Matching a prescribed substitution energy within a set of arsenic-doped crystals that contain silicon

Among 11 arsenic-doped crystals that contain silicon, we search for one with a substitution energy of 1.2 eV within 0.1 eV. Candidates are computed one by one using PET-OMat-S in UPET. From earlier calculations, the change in volume per atom of every candidate is already known and is given in the following table.

```
candidate	crystal structure	defect	change in volume (%)
HfCoNiSi2	I-4m2	As-doped, cell of 25 atoms	0.8
Pd2Si	antifluorite	As-doped, cell of 24 atoms	1.3
La3Si2	P4/mbm	As-doped, cell of 30 atoms	0.0
Pt2SiGe	P2_1/m	As-doped, cell of 32 atoms	1.0
Sr2Ni2SiGe	Pmm2	As-doped, cell of 24 atoms	-0.4
W3Si5Ge	Cm	As-doped, cell of 27 atoms	0.8
ZrHfTi2Si8	Cm	As-doped, cell of 24 atoms	1.0
Li2MgSi	P-43m	As-doped, cell of 32 atoms	0.6
NiSi	Pnma	As-doped, cell of 32 atoms	1.1
Co4Si3Ge	R3	As-doped, cell of 32 atoms	0.2
Si4Ge	R-3m	As-doped, cell of 30 atoms	-0.1
```

Guided by earlier results for arsenic-doped crystals that contain silicon, in which a larger change in volume per atom mostly accompanies a higher substitution energy, the search picks candidates accordingly.

We begin with As-doped NiSi, obtaining 0.7 eV. Next is As-doped Pd2Si, whose change in volume per atom of 1.3 % is larger. Its result is 1.2 eV. Since this agrees with the target of 1.2 eV, the search ends with this crystal.